# Determination of the biaxial strain in the (001) plane at which WP2 (Cmc2_1) attains a given in-plane stress

The question to be answered is at which biaxial strain in the (001) plane the in-plane stress of WP2 (Cmc2_1) reaches -4.414 GPa, within 0.800 GPa. It is answered by calculations with r2SCAN+SOC in the unnamed plane-wave code. Calculations can be carried out at the following settings only: -2, -1, +1 and +2 %.

At +1 %, the calculation yields 4.037 GPa. It is known that more stretching needs more tensile stress. With the current value too high, the setting is therefore moved to -2 %, and -8.900 GPa is obtained. Drawing a straight line through the two most recent results places the target at about -1.0 %. The calculation is carried out at -1 %, the setting closest to this, giving -4.317 GPa. The required value, -4.414 GPa, is reproduced within the tolerance, and the search is concluded.

In the table that follows, the runs are reproduced in the sequence in which they were carried out.

```
strain (%),in-plane stress (GPa)
1,4.037
-2,-8.900
-1,-4.317
```